**The minimum direct gap of crystals of space group R-3m: a screening for a target value**

We seek a crystal with a minimum direct gap of 0.528 eV, within 0.080 eV, among 11 crystals of space group R-3m. Each candidate is calculated in turn with AM05, using ABINIT 10.8.3. The crystal structures were relaxed beforehand with r2SCAN.

The mean atomic mass of each candidate needs no new calculation. It is given in the table below.

| candidate | mean atomic mass (u) |
|---|---|
| MgZrN2 | 35.9 |
| Ba2NCl | 81.0 |
| ZnGeN2 | 41.5 |
| TlSbS2 | 97.6 |
| ZnSiN2 | 30.4 |
| MgTiN2 | 25.0 |
| Ca2NCl | 32.4 |
| MgHfN2 | 57.7 |
| YTlS2 | 89.4 |
| TlAsS2 | 85.9 |
| TlBiS2 | 119.4 |

Earlier results for crystals of space group R-3m show that the mean atomic mass and the minimum direct gap mostly move in opposite directions. This trend guides the choice of candidates.

For the first candidate, MgTiN2, the minimum direct gap is 1.405 eV. The value exceeds the target, so the search moves to a higher mean atomic mass. The next candidate, MgHfN2, has 57.7 u. It yields 2.276 eV. With MgHfN2, the value moved away from the target instead of toward it. The mean atomic mass does not account for everything. The search is continued. Since the result is too high, a candidate with a higher mean atomic mass is chosen. TlBiS2 has a mean atomic mass of 119.4 u and gives 0.457 eV. This crystal meets the target of 0.528 eV within the tolerance. Three runs were needed in total.